Target: a density of states near the Fermi level of 0.635 states/eV per atom ± 0.020 states/eV per atom. Candidates: 12 crystals that contain zirconium. Method: RPBE, GPAW 26.7.0, one candidate per run. Geometries were taken from a prior relaxation with PBE.

The candidates with their known mean atomic mass are as follows.

```
candidate   structure  mean atomic mass (u)
ZrMo3N4          P2/m                 54.39
ZrTiSi2        Pmn2_1                 48.82
SrZrGaSb         Amm2                 92.58
Zr3O           P6_322                 72.42
Zr3N           P6_322                 71.92
ZrWC2            R-3m                 74.77
ZrNbC2           R-3m                 52.04
CaZrPd2Sn2        R3m                 96.93
Zr4CN3           Cmmm                 52.37
ZrTaMo           Cmmm                122.71
ZrMoC2           R-3m                 52.80
Ba2ZrHfTe6      P-3m1                131.00
```

Earlier work on crystals that contain zirconium shows that a higher mean atomic mass is mostly found together with a higher density of states near the Fermi level, and this is used to direct the search.

The first candidate is ZrWC2, and its density of states near the Fermi level comes out at 0.293 states/eV per atom. This is too low, so a crystal with a higher mean atomic mass is taken next: ZrTaMo, with 122.71 u. It gives 1.156 states/eV per atom. A straight line through the last two results puts the target at a mean atomic mass of about 93.77 u. Of the remaining candidates, SrZrGaSb (92.58 u) comes nearest, and it gives 0.641 states/eV per atom. That identifies the crystal in question, and the search stops here.